For NbSiAs (P4/nmm) we seek the biaxial strain in the (001) plane that brings its volume per atom to 16.640 Å³, allowing a tolerance of 0.040 Å³. The calculations are run with MACE-MPA-0 in MACE. The settings at which a run can be made are -2, -1, 0, +1 and +2 %, and none besides.

Starting at 0 %, the result is 16.440 Å³.

As the current value is too low and stretching a crystal usually gives it more volume, the search moves to +1 %. This gives 16.651 Å³.

This meets the target of 16.640 Å³ within the tolerance, and the search ends after two runs.